# ZrMn4Al8 (I4/mmm) and pressure: a step-by-step search for a wanted density

The task is to find the pressure at which ZrMn4Al8 (I4/mmm) has a density of 5.012 g/cm³, give or take 0.010 g/cm³. We use r2SCAN in VASP and try one setting after another. Only 0, 2, 4, 6 and 8 GPa are available as settings for the runs, and any answer must be chosen from among them.

We begin with a first run at 2 GPa, which gives 4.904 g/cm³. Because the current value is too low, we need to push it the other way. Here a basic physical fact helps: pressure raises the density. Following it, we choose 4 GPa and obtain 4.962 g/cm³. Using a straight line through the last two points, we estimate that the target lies at about 5.7 GPa. The run at 6 GPa, the nearest available setting, yields 5.018 g/cm³. That result is close enough to the target, 5.012 g/cm³, and the search ends after three runs.